For AlGa2InP4 (P-42m), the share of P replaced by N is sought that brings the mean nearest-neighbour distance to 2.17 Å, within 0.02 Å, using PBEsol calculations in VASP. Calculations are available only at 0, 25, 50 and 75 %.

The first run, at 75 %, gives 2.02 Å. Starting from an end of the range gave a value that was too low. All remaining settings lie on one side, and 50 % is next. The result is 2.10 Å. A straight line through the two latest results meets the target near 28 %, so the next run uses 25 % and gives 2.16 Å. That result meets the target of 2.17 Å within the tolerance. The search stops after three runs.